The task is to find the pressure at which the lattice parameter c of Si2GeSnO8 (Pm) reaches 8.948 Å, to within 0.005 Å. Calculations with PBE in Quantum ESPRESSO are used to answer it. Calculations can only be run at the following settings: 0, 2.5, 5 and 7.5 GPa.

At 0 GPa the result is 8.986 Å.

Because pressure usually shortens the lattice parameters, a value that is too high points towards 2.5 GPa. That setting is run next and yields 8.950 Å.

2.5 GPa gives 8.950 Å, which satisfies the target. In total, two runs were needed.